Which of 11 crystals that contain tellurium has a minimum direct gap of 2.13 eV, within 0.09 eV? We calculate the minimum direct gap one candidate at a time with HSE06 in VASP. All calculations start from structures relaxed with PBEsol.

For every candidate, the mean atomic mass is known in advance. Here they are:

\begin{tabular}{lrr}
\hline
candidate & structure & mean atomic mass (u) \\
\hline
LiTeH & Pmc2\_1 & 45.2 \\
Ge4SnTe4Se & R3m & 99.9 \\
MgCd4Te3Se2 & I-4m2 & 101.5 \\
Mg4Te2SeS & P3m1 & 57.9 \\
RbHfAgTe3 & P2\_1/m & 125.8 \\
Ge4SnTe4S & R3m & 95.2 \\
Zn3Te2Se & I-4m2 & 88.4 \\
Zn2CdHgTe4 & Cm & 119.3 \\
Zn2TeS & P-4m2 & 72.6 \\
MgTe & rock salt & 76.0 \\
HgPbTeSe & R3m & 153.6 \\
\hline
\end{tabular}

Among crystals that contain tellurium, a higher mean atomic mass has mostly gone with a smaller minimum direct gap in earlier results. We use that to guide the choice.

The search begins with Ge4SnTe4S. Its minimum direct gap is 0.67 eV. Too low a value calls for a lower mean atomic mass. The candidate LiTeH, with 45.2 u, is calculated next and gives 2.84 eV. Following a straight line through the two latest results, we aim for a mean atomic mass of about 61.6 u. That points to Mg4Te2SeS (57.9 u), which gives 2.61 eV. Drawing a straight line through the last two points, the target should sit at a mean atomic mass near 84.4 u. The closest remaining candidate is Zn3Te2Se at 88.4 u, which gives 2.11 eV. This is the crystal we were looking for, so the search stops here.